# Setting the biaxial strain in the (0001) plane for a given volume per atom of ZnCdTe2 (P3m1)

For ZnCdTe2 (P3m1), the biaxial strain in the (0001) plane is to be found at which the volume per atom comes to 33.749 Å³, with a tolerance of 0.070 Å³. The runs are done with PBE in Quantum ESPRESSO 7.5. Runs can be performed at the following settings only: -1, 0, +1 and +2 %.

First, 0 % is tried. This gives 32.886 Å³. It is known that stretching a crystal usually gives it more volume. With the current value too low, the search was therefore moved to +2 %, which gave 33.785 Å³.

The target of 33.749 Å³ is reached within the tolerance. No further settings were tried. Between the runs, interpolation gives about +1.92 % for exactly 33.749 Å³.